There are 16 crystals of space group R3 that contain oxygen to choose from. We look for one with an elastic constant C44 of 59.93 GPa, within 3.00 GPa, calculating one candidate at a time with PBE in VASP 6.6.1.

Previous calculations supply the formation energy for all candidates. They are listed below.

| candidate | formation energy (eV/atom) |
|---|---|
| Mg2TiGeO6 | −2.5348 |
| LuSc2AlO6 | −3.3418 |
| LiNbMoO6 | −2.3063 |
| Ag6MoSiO8 | −1.0495 |
| MgZnSn2O6 | −1.7998 |
| LaSc3O6 | −3.4898 |
| Sc2GaInO6 | −2.5686 |
| LaGa2BiO6 | −2.0741 |
| KNaTaNbO6 | −2.5998 |
| Fe2SnPbO6 | −1.2676 |
| MgGeSn2O6 | −1.6612 |
| Mg2HfGeO6 | −2.6357 |
| Ti2GaCuO6 | −2.2742 |
| Mg2ZrGeO6 | −2.5939 |
| MgTi2GeO6 | −2.5606 |
| ScGa2BiO6 | −2.0279 |

Among crystals of space group R3 that contain oxygen, a higher formation energy has in earlier results mostly gone together with a lower elastic constant C44. The search draws on this tendency.

1. For MgGeSn2O6, the first candidate, the calculation yields 43.92 GPa.
2. The value lies below the target. A lower formation energy is called for, and LaGa2BiO6, at −2.0741 eV/atom, gives 58.23 GPa.

This lies within the tolerance. This crystal is the one that was sought.